We sought to identify which of 12 crystals that contain indium has a maximum zone-centre phonon frequency without LO shift of 148 cm⁻¹, to within 20 cm⁻¹, by calculating the maximum zone-centre phonon frequency without LO shift of one candidate at a time with vdW-DF-cx in SIESTA.

The mean atomic mass of every candidate is known in advance and is given in the following table.

```json
[
  {"candidate": "InBrO", "structure": "Pmmn", "mean atomic mass (u)": 70},
  {"candidate": "InCuO2", "structure": "P6_3/mmc", "mean atomic mass (u)": 53},
  {"candidate": "ScInCS", "structure": "P3m1", "mean atomic mass (u)": 51},
  {"candidate": "In2SbAs", "structure": "P-4m2", "mean atomic mass (u)": 107},
  {"candidate": "In2Pb", "structure": "antifluorite", "mean atomic mass (u)": 146},
  {"candidate": "TiIn", "structure": "CsCl type", "mean atomic mass (u)": 81},
  {"candidate": "Sc5InN6", "structure": "P4/mmm", "mean atomic mass (u)": 35},
  {"candidate": "InAlSb2", "structure": "R3m", "mean atomic mass (u)": 96},
  {"candidate": "AlInSbAs", "structure": "Pmm2", "mean atomic mass (u)": 85},
  {"candidate": "AlInPCl", "structure": "R3m", "mean atomic mass (u)": 52},
  {"candidate": "InAuSe2", "structure": "R3m", "mean atomic mass (u)": 117},
  {"candidate": "Sc2GaInSe6", "structure": "R3", "mean atomic mass (u)": 75}
]
```

In previous work on crystals that contain indium, crystals with a higher mean atomic mass were found for the most part to have a lower maximum zone-centre phonon frequency without LO shift. This observation informed the order in which candidates were examined.

1. The initial candidate was In2SbAs, whose maximum zone-centre phonon frequency without LO shift came out at 200 cm⁻¹.
2. The result lies above the target. The next candidate, InAuSe2, has a higher mean atomic mass (117 u) and gave 162 cm⁻¹.

This crystal thus satisfies the target of 148 cm⁻¹ and concludes the search.